The question is which thickness of a film with (11-20) faces gives TaN (WC type) a density of states near the Fermi level of 0.430 states/eV per atom, within 0.020 states/eV per atom. It is answered by calculations with PBE, carried out in the unnamed code. Calculations are available only at the following settings: 4.4, 7.4, 10.3 and 13.3 Å.

The first setting tried is 4.4 Å, and the value there is 1.048 states/eV per atom. The first run was made at a setting at one end of the range, and its value was too high, so only settings on one side remain. The next run therefore uses 7.4 Å, which gives 0.551 states/eV per atom.

The last step went the right way but not far enough, so the next run is at 10.3 Å. It gives 0.442 states/eV per atom. That is close enough to 0.430 states/eV per atom, and no further runs are made. In total three runs were needed.